## Screening crystals that contain boron by volume per atom

The task: find one of 16 crystals that contain boron whose volume per atom is 13.70 Å³, within 0.60 Å³. We calculate candidates one by one with PBE in the unnamed plane-wave code.

Each candidate comes with a known mean atomic mass, listed below.

| candidate | structure | mean atomic mass (u) |
|---|---|---|
| Ga3B2As | Cmmm | 51.0 |
| AlB2H2 | Cmmm | 10.1 |
| B5C2 | P6/mmm | 11.2 |
| TiB4 | P-43m | 18.2 |
| BP | Pbcn | 20.9 |
| AlRu3B2 | P4/mmm | 58.6 |
| Si4BN3 | Pmn2_1 | 20.6 |
| Al5BAs6 | P-4m2 | 49.6 |
| Al3BN2 | Cmmm | 20.0 |
| Zr2BSe | P6_3/mmc | 68.1 |
| Al3BAs4 | P-4m2 | 48.9 |
| Zr2B | rutile | 64.4 |
| BaB | rock salt | 74.1 |
| AlB2P3 | P6_3mc | 23.6 |
| TiB2 | P6_3/mmc | 23.2 |
| Pb2B | Pnnm | 141.7 |

For crystals that contain boron, earlier results link the two properties: when the mean atomic mass is higher, the volume per atom is mostly larger. We choose candidates with this in mind.

First we calculate AlB2H2. We get 7.53 Å³. Too low. Al5BAs6 has a higher mean atomic mass, 49.6 u. Its result is 21.82 Å³. We draw a straight line through the last two points. It predicts the target near a mean atomic mass of 27.2 u. The closest remaining candidate is AlB2P3 (23.6 u). Its result is 14.53 Å³. A straight line through the two latest results points to a mean atomic mass near 20.6 u. The remaining candidate closest to this is Si4BN3 (20.6 u). The calculation yields 13.39 Å³. So this crystal is the one we want. The search ends.